Here we search 9 crystals of three elements for one with a band gap of 1.4 eV, with a tolerance of 0.2 eV. Each step is a GLLB-SC calculation in GPAW 26.7.0 for a single candidate. The geometry of each crystal comes from an earlier relaxation with PBEsol, a separate method. We already have the mean atomic mass for all the candidates, as listed here.

<table>
<tr><th>candidate</th><th>structure</th><th>mean atomic mass (u)</th></tr>
<tr><td>Sr3GeTe</td><td>P3m1</td><td>93</td></tr>
<tr><td>KNbO3</td><td>R3m</td><td>36</td></tr>
<tr><td>Cs2PbSe3</td><td>C2/m</td><td>118</td></tr>
<tr><td>ZrSnS4</td><td>Imma</td><td>56</td></tr>
<tr><td>Sc2InN3</td><td>C2/m</td><td>41</td></tr>
<tr><td>GaCuO2</td><td>Pna2_1</td><td>41</td></tr>
<tr><td>CdSnS2</td><td>P3m1</td><td>74</td></tr>
<tr><td>YAlO3</td><td>R-3</td><td>33</td></tr>
<tr><td>ZrGeO4</td><td>I4_1/a</td><td>38</td></tr>
</table>

A useful pattern from earlier results: among crystals of three elements, a higher mean atomic mass mostly comes with a smaller band gap. We will use this as a guide.

To begin, we take KNbO3, which gives 4.3 eV. Too high. The next candidate should have a higher mean atomic mass, so we take ZrSnS4, at 56 u, and get 1.3 eV. We are now close enough to the target of 1.4 eV, and this crystal is the one we wanted.